## Tuning the volume per atom of ZrHf2Se2S4 (P3m1) by biaxial strain in the (0001) plane

Target: a volume per atom of 22.34 Å³ for ZrHf2Se2S4 (P3m1), with a tolerance of 0.04 Å³. The setting to vary is the biaxial strain in the (0001) plane, and the calculations use PBE+D3(BJ) in GPAW 26.7.0. Only the settings -1, -0.5, 0, +0.5 and +1 % are available, so the search is limited to these values.

We start at 0 % and get 22.51 Å³. The value so far is too high. Since stretching a crystal usually gives it more volume, we move to -0.5 %, which gives 22.33 Å³. This is within the tolerance, so the search ends here. Interpolated between the results, the setting for exactly 22.34 Å³ is about -0.472 %.